The search covers 15 crystals that contain manganese and looks for a maximum atomic spin moment of 2.6 μB, allowing 0.1 μB. Candidates are calculated singly with PBEsol, using GPAW 26.7.0. The following table gives the volume per atom of the candidates, taken from calculations made earlier.

```json
[
  {"candidate": "MnNi6Sn (P4/mmm)", "volume per atom (Å³)": 11.6},
  {"candidate": "MnBi2Se4 (C2/m)", "volume per atom (Å³)": 25.5},
  {"candidate": "MnCr3Te4 (P2/m)", "volume per atom (Å³)": 20.9},
  {"candidate": "MnSi (NiAs type)", "volume per atom (Å³)": 11.3},
  {"candidate": "NbMnSi2Pb2 (C2/m)", "volume per atom (Å³)": 19.0},
  {"candidate": "Ca2TiMnO6 (Fm-3m)", "volume per atom (Å³)": 10.8},
  {"candidate": "MnAl2Te4 (Fmm2)", "volume per atom (Å³)": 30.1},
  {"candidate": "KMnBi (P4/nmm)", "volume per atom (Å³)": 29.3},
  {"candidate": "MnCoNiGe (F-43m)", "volume per atom (Å³)": 11.6},
  {"candidate": "MnCdCu2Cl6 (R3)", "volume per atom (Å³)": 21.8},
  {"candidate": "MnIn2CdCl6 (R3)", "volume per atom (Å³)": 27.5},
  {"candidate": "MnPbAsF (P4/nmm)", "volume per atom (Å³)": 18.2},
  {"candidate": "MnNiTe2 (P-3m1)", "volume per atom (Å³)": 18.9},
  {"candidate": "BaSrMn2O6 (P6_3/mmc)", "volume per atom (Å³)": 12.1},
  {"candidate": "NbMnC (I-4m2)", "volume per atom (Å³)": 12.0}
]
```

In earlier results for crystals that contain manganese, crystals whose volume per atom is larger mostly have a maximum atomic spin moment that is larger, which serves as a guide for the selection. Starting the search, MnNiTe2 is calculated first and gives 3.2 μB. Since the result lies above the target, a crystal with a smaller volume per atom is taken next: NbMnC, at 12.0 Å³, which gives 2.2 μB. With the last result too low, BaSrMn2O6 is chosen next for its larger volume per atom of 12.1 Å³. Its calculation gives 2.6 μB. With this value the crystal meets the requirement, and no further candidates need to be calculated.